Finding the biaxial strain in the (100) plane that gives Cu2ZnSnSe4 (I-42m) a target in-plane stress

This search asks at which biaxial strain in the (100) plane the in-plane stress of Cu2ZnSnSe4 (I-42m) reaches −1.1 GPa, within 0.1 GPa. PBEsol calculations in VASP answer it. Runs exist only at the following settings: -1.5, -0.75, +0.75 and +1.5 %.

A first run at −0.75 % returns −0.5 GPa. The current value is too high, and more stretching needs more tensile stress. The search therefore continues with −1.5 %, where it finds −1.1 GPa. The target, −1.1 GPa, is reached within the tolerance, and the search stops.